# Strain along [0001] under uniaxial stress as a control on the density of ZnIn2SnO6 (R3)

Using MACE-MPA-0 in MACE 0.3.16, we searched for the strain along [0001] under uniaxial stress giving a density of 6.67 g/cm³ for ZnIn2SnO6 (R3), to within 0.01 g/cm³. The available runs covered -2.4, -1.2, 0, +1.2 and +2.4 % and no other settings.

The first run, at 0 %, gave 6.77 g/cm³. The result so far was too high. It is known that stretching a crystal usually lowers its density, so +2.4 % was chosen next and gave 6.68 g/cm³. This met the target of 6.67 g/cm³ within the tolerance after two runs in total.